# Crystals of space group Ama2: screening by density of states near the Fermi level

Among 9 crystals of space group Ama2, one is sought whose density of states near the Fermi level equals 1.5 states/eV per atom to within 0.1 states/eV per atom. Candidates are calculated in turn with PBE, using GPAW 26.7.0. The following table gives the mean atomic mass of every candidate, which is available beforehand:

| candidate | mean atomic mass (u) |
|---|---|
| Cu2AgSn | 88 |
| Ni2CuSn | 75 |
| Mn2FeGe | 60 |
| Cu2AuSn | 111 |
| MgMn2Ir | 82 |
| NbV2Al | 55 |
| NbV2In | 77 |
| NbV2Zn | 65 |
| NbV2Ga | 66 |

For crystals of space group Ama2, previous results indicate that the density of states near the Fermi level is mostly lower where the mean atomic mass is higher. The choice of the next candidate is based on this trend.

1. Cu2AgSn is calculated first and gives 0.3 states/eV per atom.
2. Since the value is too low, NbV2Al is calculated next, its mean atomic mass (55 u) being lower. The result is 1.5 states/eV per atom.

This crystal therefore meets the requirement, and the search ends.